## Finding the isotropic strain that gives HfO2 (fluorite) the wanted shortest interatomic distance

This memo tracks a search on HfO2 (fluorite). The isotropic strain is varied until the shortest interatomic distance is 2.160 Å within 0.002 Å. All runs use r2SCAN in the unnamed code. The run grid is fixed at -1.37, -0.69, 0 and +0.81 %. Points between these settings cannot be run.

First run, at 0 %: 2.190 Å.

The last result was too high. The next step follows because stretching the lattice lengthens the bonds. It is -0.69 %, which gives 2.175 Å.

A linear estimate puts the target near -1.38 %. The run at -1.37 %, the nearest available, gives 2.160 Å.

This is within the tolerance. The search ends after three runs.